## Picking a crystal from films that contain aluminium by its minimum direct gap

Which of 11 films that contain aluminium had a minimum direct gap of 2.3 eV, within 0.1 eV? To find out, we calculated the minimum direct gap of one candidate at a time, using PBEsol in VASP. We began by looking up the mean nearest-neighbour distance of each candidate, which earlier calculations had already provided. These values are collected here.

\begin{tabular}{lrrr}
\hline
candidate & crystal structure & film & mean nearest-neighbour distance (Å) \\
\hline
Li3Al2GaO6(100) & C2/m & 4.3 Å & 1.79 \\
ScAl2GaO6(10-10) & P-3m1 & 5.4 Å & 1.85 \\
GaAlN2(110) & P4/mmm & 6.2 Å & 2.04 \\
Ga3AlN4(010) & Cm & 7.9 Å & 1.87 \\
Al2GaIn2As5(11-20) & R3m & 8.3 Å & 2.49 \\
LaAlO3(11-20) & R-3c & 8.0 Å & 1.96 \\
AlSb(10-10) & wurtzite & 15.1 Å & 2.65 \\
AlGaInN3(001) & P2\_1 & 9.8 Å & 1.90 \\
AlInSbP(11-20) & P3m1 & 4.2 Å & 2.43 \\
Al2GaP3(010) & Imm2 & 11.6 Å & 2.35 \\
ScAlN2(10-10) & R-3m & 5.3 Å & 1.90 \\
\hline
\end{tabular}

Among films that contain aluminium, a larger mean nearest-neighbour distance had mostly gone together with a smaller minimum direct gap in earlier results. This pattern helped us decide which candidate to try.

The search started with ScAlN2(10-10). The calculation gave 0.5 eV.

The last value was too low, so we looked for a smaller mean nearest-neighbour distance. With 1.79 Å, Li3Al2GaO6(100) fit, and it gave 2.3 eV.

The value lay within the tolerance, so this crystal was the one, and the search was complete after two runs.